We search 10 crystals that contain silicon for an elastic constant C12 of 36.56 GPa within 3.00 GPa. The elastic constant C12 of each candidate is calculated separately with PET-MAD-S 1.6 in UPET. Previous calculations give the mean nearest-neighbour distance of all candidates. They are shown in the following table.

| candidate | structure | mean nearest-neighbour distance (Å) |
|---|---|---|
| Sr6SiSN2 | P4/mmm | 2.7324 |
| TiMoSiC | R3m | 2.2352 |
| Zr3Si3N8 | R-3m | 1.8926 |
| Si7Pb3 | R3m | 2.4837 |
| Si2Sn | P-3m1 | 2.4208 |
| Si12GeSn | R3m | 2.3721 |
| HfSiC2 | P-4m2 | 1.9841 |
| Si3GeSn2 | I-4m2 | 2.5214 |
| NbSi4C5 | P3m1 | 1.9126 |
| BaAlSi | P-6m2 | 2.8523 |

We rely on a trend found in earlier results for crystals that contain silicon. A larger mean nearest-neighbour distance there mostly comes with a lower elastic constant C12. This trend informs which candidate to try.

The first candidate is Sr6SiSN2, with an elastic constant C12 of 30.48 GPa. Since the value is too low, Si7Pb3 is taken next for its smaller mean nearest-neighbour distance of 2.4837 Å. The result is 38.46 GPa. This crystal is the one that was sought. Its value matches the target of 36.56 GPa within the tolerance.